Which of these 12 point defects in crystals that contain silicon has a maximum gap near the Fermi level of 1.40 eV, to within 0.10 eV? We work through them one at a time with r2SCAN+D3(BJ)-ATM in the unnamed plane-wave code. Before starting, it helps to have the change in volume per atom of each candidate at hand. These values come from earlier calculations:

\begin{tabular}{lrrr}
\hline
candidate & crystal structure & defect & change in volume (\%) \\
\hline
CdSiAs2 & I-42d & Ga-doped, cell of 40 atoms & -0.19 \\
SiGe5N8 & Pm & In-doped, cell of 28 atoms & 3.57 \\
Sr3SiO & Imma & Ge-doped, cell of 40 atoms & 0.06 \\
Bi2SiO5 & Cmc2\_1 & Sb-doped, cell of 32 atoms & 5.50 \\
Zn2Si2As3P & C2 & Sn-doped, cell of 48 atoms & 1.50 \\
ZrSiO4 & I4\_1/amd & Bi-doped, cell of 48 atoms & 3.72 \\
SiN2 & Pa-3 & W-doped, cell of 48 atoms & 2.92 \\
Si5GeC4 & I-4 & In-doped, cell of 40 atoms & 2.37 \\
Ag2HgSiS4 & I-42m & Ga-doped, cell of 32 atoms & -0.66 \\
InSiTe3 & P-31m & S-doped, cell of 30 atoms & -1.43 \\
CdSiP2 & I-42d & 25\% Zn & -2.71 \\
SiO2 & I-42d & Br-doped, cell of 24 atoms & 8.61 \\
\hline
\end{tabular}

For point defects in crystals that contain silicon, earlier results show a maximum gap near the Fermi level that is mostly larger where the change in volume per atom is larger. We let this guide which candidate to try.

For W-doped SiN2, the first candidate, the maximum gap near the Fermi level is 2.21 eV. The result is above the target. We move to a smaller change in volume per atom and pick Ge-doped Sr3SiO (0.06 %), which gives 0.41 eV. A linear estimate from the last two results points to a change in volume per atom of about 1.63 %. The closest remaining candidate is Sn-doped Zn2Si2As3P, at 1.50 %. It gives 1.42 eV. Target reached: Sn-doped Zn2Si2As3P comes out at 1.42 eV, close enough to 1.40 eV.